**Selection from crystals that contain germanium by density**

Among 11 crystals that contain germanium, a crystal with a density of 7.81 g/cm³, within 0.20 g/cm³, was sought. The density was calculated for one candidate at a time with MACE-MPA-0 in MACE.

Each candidate is listed below with its mean atomic mass, which was available before the search.

```json
[
  {"candidate": "SiGePb2C4", "structure": "P3m1", "mean atomic mass (u)": 70},
  {"candidate": "SiGe", "structure": "P2_1/m", "mean atomic mass (u)": 50},
  {"candidate": "Si14GeC", "structure": "Pm", "mean atomic mass (u)": 30},
  {"candidate": "BaZrAl4Ge4", "structure": "P2/m", "mean atomic mass (u)": 63},
  {"candidate": "SiGe7", "structure": "R3", "mean atomic mass (u)": 67},
  {"candidate": "CdGeN2", "structure": "I-42d", "mean atomic mass (u)": 53},
  {"candidate": "TiSiGe", "structure": "Fdd2", "mean atomic mass (u)": 50},
  {"candidate": "HfNbGeO6", "structure": "Imm2", "mean atomic mass (u)": 49},
  {"candidate": "SiGeO4", "structure": "Ima2", "mean atomic mass (u)": 27},
  {"candidate": "GeTe", "structure": "rock salt", "mean atomic mass (u)": 100},
  {"candidate": "NbReGe4", "structure": "C2/m", "mean atomic mass (u)": 95}
]
```

Within crystals that contain germanium, earlier results link a higher mean atomic mass to a higher density in most cases. The candidates were chosen on this basis.

First, NbReGe4 was calculated. The result is 10.11 g/cm³. This is above the target, so a crystal with a lower mean atomic mass was chosen next: SiGePb2C4, whose mean atomic mass is 70 u. It gives 7.90 g/cm³. This crystal is the one sought, and the search ends after two runs.